This search looks for the biaxial strain in the (001) plane that gives ZrHfGe2O8 (I-4) a volume per atom of 10.389 Å³, within 0.010 Å³. All runs use PBE in VASP 6.6.1. Runs can only be done at the following settings: -2.25, -1.5, -0.75 and 0 %.

We start at 0 % and get 10.651 Å³. Given that stretching a crystal usually gives it more volume, and with the last value too high, the search moves on to -0.75 %. That run gives 10.561 Å³. A straight line through the last two runs reaches the target at about -2.18 %. The nearest available setting is -2.25 %, which gives 10.388 Å³. This falls inside the tolerance, so the search is finished.